This search goes through 11 films that contain nickel to find one with a net spin moment per atom of 1.11 μB, within 0.05 μB. Candidates are calculated one by one with vdW-DF-C09, using SIESTA 5.4.2. Before these calculations, the structures had been relaxed with PBEsol, which is a different method. Before choosing, we collect what is already known. Earlier calculations provide the density of states near the Fermi level for each candidate:

```json
[
  {"candidate": "NiAu(001)", "crystal structure": "C2/m", "film": "4.3 Å", "DOS within 0.2 eV of the Fermi level (states/eV per atom)": 1.532},
  {"candidate": "Mn2NiPd(110)", "crystal structure": "P4/mmm", "film": "6.1 Å", "DOS within 0.2 eV of the Fermi level (states/eV per atom)": 0.628},
  {"candidate": "NiPd(100)", "crystal structure": "–", "film": "13 Å, Pd at the surface", "DOS within 0.2 eV of the Fermi level (states/eV per atom)": 1.624},
  {"candidate": "FeNi(001)", "crystal structure": "C2/m", "film": "17.0 Å", "DOS within 0.2 eV of the Fermi level (states/eV per atom)": 0.882},
  {"candidate": "Ni3CuPd2(100)", "crystal structure": "–", "film": "13 Å, Cu at the surface", "DOS within 0.2 eV of the Fermi level (states/eV per atom)": 1.466},
  {"candidate": "FeNi3(111)", "crystal structure": "Cu3Au type", "film": "6.0 Å", "DOS within 0.2 eV of the Fermi level (states/eV per atom)": 0.989},
  {"candidate": "Ni3Pd2Pt(100)", "crystal structure": "–", "film": "13 Å, Pt at the surface", "DOS within 0.2 eV of the Fermi level (states/eV per atom)": 1.712},
  {"candidate": "Al5Fe2Ni7(110)", "crystal structure": "–", "film": "14 Å, Fe at the surface", "DOS within 0.2 eV of the Fermi level (states/eV per atom)": 0.646},
  {"candidate": "MnGaNi2(100)", "crystal structure": "I4/mmm", "film": "5.6 Å", "DOS within 0.2 eV of the Fermi level (states/eV per atom)": 0.690},
  {"candidate": "Co3Ni2Ir(10-10)", "crystal structure": "P-3m1", "film": "8.8 Å", "DOS within 0.2 eV of the Fermi level (states/eV per atom)": 1.329},
  {"candidate": "NiPt(110)", "crystal structure": "P4/mmm", "film": "5.7 Å", "DOS within 0.2 eV of the Fermi level (states/eV per atom)": 1.762}
]
```

To decide which candidate to try, we use what is known about films that contain nickel. Earlier results show that those with a higher density of states near the Fermi level mostly have a smaller net spin moment per atom.

We start with Mn2NiPd(110), which gives 2.21 μB. The result is above the target. The next choice is a crystal with a higher density of states near the Fermi level: Ni3CuPd2(100), at 1.466 states/eV per atom. It gives 0.43 μB. Too low. Following the rule of thumb, we pick FeNi3(111), with a lower density of states near the Fermi level of 0.989 states/eV per atom. The result is 1.21 μB. Too high. Following the rule of thumb, we pick Co3Ni2Ir(10-10), with a higher density of states near the Fermi level of 1.329 states/eV per atom. The result is 1.08 μB. The result lies within the tolerance around the target, which makes this crystal the answer to the search.